**Target formation energy across crystals that contain zinc**

One at a time, 10 crystals that contain zinc are calculated with PBEsol+D3 in SIESTA 5.4.2 until one reaches a formation energy of −0.86 eV/atom, within 0.06 eV/atom. For guidance, the mean atomic mass of each candidate is given here.

```json
[
  {"candidate": "ZnCd2Te3", "structure": "Pm", "mean atomic mass (u)": 112.17},
  {"candidate": "MgZnSe2", "structure": "P3m1", "mean atomic mass (u)": 61.91},
  {"candidate": "ZnCdSn2O6", "structure": "R3", "mean atomic mass (u)": 51.12},
  {"candidate": "Zn5Se2S3", "structure": "R3m", "mean atomic mass (u)": 58.10},
  {"candidate": "MgZn2O3", "structure": "Cm", "mean atomic mass (u)": 33.84},
  {"candidate": "ZnO", "structure": "rock salt", "mean atomic mass (u)": 40.69},
  {"candidate": "ZnCdO2", "structure": "P3m1", "mean atomic mass (u)": 52.45},
  {"candidate": "ZnCd4HgTe6", "structure": "Pm", "mean atomic mass (u)": 123.43},
  {"candidate": "ZnO", "structure": "zinc blende", "mean atomic mass (u)": 40.69},
  {"candidate": "MgZnCl4", "structure": "C2/m", "mean atomic mass (u)": 38.58}
]
```

For crystals that contain zinc, earlier results show mean atomic mass and formation energy mostly rising together. A higher mean atomic mass therefore points to a higher formation energy.

Candidate one is ZnCd4HgTe6, at −0.22 eV/atom.

This is too high, so the next candidate has a lower mean atomic mass: MgZnSe2, at 61.91 u. It gives −0.88 eV/atom.

The search ends here. This crystal meets the target of −0.86 eV/atom.